Which biaxial strain in the (001) plane gives InCuW2O8 (C2/c) the wanted volume per atom

Target: a volume per atom of 11.66 Å³, within 0.01 Å³, for InCuW2O8 (C2/c). Setting varied: biaxial strain in the (001) plane. Method: PBEsol in VASP. The accessible settings are limited to -1, -0.5, 0, +0.5 and +1 %.

Run one, at 0 %: 11.51 Å³.

So far the result is too low. Because stretching a crystal usually gives it more volume, the search moves to +0.5 %. The result there is 11.58 Å³.

Drawing a straight line through the last two points puts the target near +1.07 %. At +1 %, the nearest available setting, the value is 11.66 Å³.

That result meets the target of 11.66 Å³ within the tolerance. The search stops after three runs.